To find the biaxial strain in its plane that brings the mean nearest-neighbour distance of TiF3 (single layer) to 1.978 Å (within 0.001 Å), I ran a series of r2SCAN calculations with VASP. For this one, runs can be done at -2, -1, 0, +1 and +2 % and nowhere in between.

At 0 % the result is 1.988 Å. At this point the result is too high. The physics helps here: stretching a crystal usually moves its atoms apart. So -1 % is the sensible next step, and it returns 1.983 Å. From the last two results, a straight line hits the target at roughly -2.0 %. The nearest setting, -2 %, gives 1.978 Å. That meets the target within the tolerance, and the search ends here.